Searching films with (100) faces that contain boron for a wanted maximum atomic spin moment

We search 10 films with (100) faces that contain boron for a maximum atomic spin moment of 2.444 μB, within 0.050 μB, and calculate the maximum atomic spin moment for one candidate at a time with PBEsol in VASP 6.6.1.

From earlier calculations, I already know the density of states near the Fermi level of every candidate:

| candidate | crystal structure | film | DOS within 0.2 eV of the Fermi level (states/eV per atom) |
|---|---|---|---|
| FeCoB2(100) | I-4m2 | 5.8 Å | 0.70 |
| Fe2B(100) | I4/mcm | 5.0 Å | 0.98 |
| Mn5Fe3Os2B10(100) | – | 7 Å, Os at the surface | 0.46 |
| Zr3MnCo2B3C3(100) | – | 10 Å, Mn at the surface | 0.51 |
| Zr3FeCo2B3C3(100) | – | 10 Å, Fe at the surface | 0.56 |
| Ti3BSe2(100) | – | 10 Å, B at the surface | 0.73 |
| PrNi2B2C(100) | I4/mmm | 7.2 Å | 1.51 |
| MnFeB2(100) | – | 7 Å, Fe at the surface | 0.50 |
| Mn2AlB2(100) | Cmmm | 7.2 Å | 0.61 |
| Co3B(100) | Pnma | 7.6 Å | 1.01 |

For films with (100) faces that contain boron, earlier results link a higher density of states near the Fermi level to a smaller maximum atomic spin moment in most cases, and this guides the choice. We start with Zr3MnCo2B3C3(100), whose maximum atomic spin moment comes out at 2.888 μB. Since the last value is too high, the next candidate is FeCoB2(100), with a higher density of states near the Fermi level of 0.70 states/eV per atom. We obtain 1.967 μB. We fit a straight line to the last two results and obtain a density of states near the Fermi level of about 0.60 states/eV per atom for the target. The closest remaining candidate, Mn2AlB2(100) with 0.61 states/eV per atom, gives 2.446 μB. The search stops here, after three runs, because this crystal meets the target closely enough.